To find the strain along [100] under uniaxial stress at which InCd3 (Immm) has a density of 8.446 g/cm³ (within 0.005 g/cm³), I ran a series of PBEsol calculations in GPAW. Please keep in mind that only -1.6, -0.8, 0, +0.8 and +1.6 % can be computed. Intermediate settings are not accessible.

At 0 %, the calculation gives 8.423 g/cm³. At this point the result is too low. It is known that stretching a crystal usually lowers its density, so the search moves to -1.6 %. This gives 8.469 g/cm³. Linearly, the target would be reached at about -0.80 %. The nearest setting available is -0.8 %, and it yields 8.449 g/cm³. That is close enough to the target of 8.446 g/cm³, and the search concludes after three runs.